At which biaxial strain in the (111) plane does the volume per atom of RbCl (CsCl type) come to 32.496 Å³, within 0.080 Å³? PBE calculations in SIESTA 5.4.2 were used to find out. The calculations could be set up at 0, +1, +2 and +3 % and at no other settings.

The search started at +3 %, which gave 32.732 Å³.

The last result was too high. The next setting, +2 %, was chosen on the side indicated by the fact that stretching a crystal usually gives it more volume. It gave 32.310 Å³. Although 32.496 Å³ fell between the results for +2 % and +3 %, neither was within the tolerance, and these two settings were adjacent. The closest run was +2 %, which gave 32.310 Å³. By linear interpolation, the target corresponded to about +2.4 %.